Question: at which strain along [0001] under uniaxial stress does the Fermi velocity of MnFeSe2 (P-3m1) reach 2.77 ×10⁵ m/s, within 0.02 ×10⁵ m/s? The answer is obtained from PBE calculations in VASP 6.6.1. Calculations are available only at -2.4, -1.6, -0.8 and 0 %.

Run 1: −0.8 %, result 2.87 ×10⁵ m/s.

This is too high. The direction of the dependence is not yet known, so a second run is made at −1.6 %. It gives 2.97 ×10⁵ m/s.

A straight line through the last two results puts the target near 0.00 %. At 0 %, the nearest setting available, the value is 2.76 ×10⁵ m/s.

The deviation from the target 2.77 ×10⁵ m/s is within the tolerance, so the search stops here.